This search finds the share of Mg replaced by Zn for which the volume per atom of MgSe (rock salt) equals 19.698 Å³ within 0.080 Å³. Calculations: optB88-vdW, CP2K 2026.2. The available settings are 0, 25, 50, 75 and 100 %. No other settings can be run.

Starting at 75 % yields 20.154 Å³.

This is too high. One run does not show which way to go, so we try 50 %. It gives 20.543 Å³.

Wrong direction. We switch to the other side, at 100 %, and obtain 19.733 Å³.

That matches 19.698 Å³ within the tolerance, and the search is done.